The question here is at which share of Sr replaced by Ca the band gap of SrO (rock salt) reaches 3.20 eV, within 0.01 eV. We answer it with PBEsol calculations in VASP. Calculations are possible at 0, 25, 50, 75 and 100 %, and at no other settings.

The first run, at 100 %, gives 3.53 eV.

With the first run at the end of the range already too high, every remaining candidate lies on one side. The workflow picks 50 % and obtains 3.20 eV. That is close enough to 3.20 eV, and the search ends after two runs.